We looked for an electronic permittivity of 3.17, within 0.20, among 11 crystals of space group R-3m. One candidate at a time was calculated with PBEsol in VASP.

Previous calculations give the minimum direct gap of all candidates. They are summarised in the table that follows.

```json
[
  {"candidate": "AgHF2", "minimum direct gap (eV)": 1.407},
  {"candidate": "BaZnC2O6", "minimum direct gap (eV)": 3.101},
  {"candidate": "B6P", "minimum direct gap (eV)": 2.422},
  {"candidate": "BaCdF4", "minimum direct gap (eV)": 4.261},
  {"candidate": "MgGeO2", "minimum direct gap (eV)": 1.373},
  {"candidate": "Ca2AsCl", "minimum direct gap (eV)": 1.397},
  {"candidate": "Mg2PI", "minimum direct gap (eV)": 1.419},
  {"candidate": "CsLaS2", "minimum direct gap (eV)": 2.495},
  {"candidate": "Si5SnN8", "minimum direct gap (eV)": 2.421},
  {"candidate": "NaNbN2", "minimum direct gap (eV)": 1.326},
  {"candidate": "KYF4", "minimum direct gap (eV)": 7.224}
]
```

Earlier results for crystals of space group R-3m show that those with a larger minimum direct gap mostly have a lower electronic permittivity. This trend guides the choice of candidates.

1. We started with B6P, which gave 7.63.
2. The last result exceeded the target. We therefore moved to a larger minimum direct gap and calculated BaCdF4 (4.261 eV), obtaining 2.65.
3. With the result below the target, we turned to BaZnC2O6, whose minimum direct gap of 3.101 eV is smaller. It yielded 3.14.

It is therefore the crystal that was looked for. The search required three runs.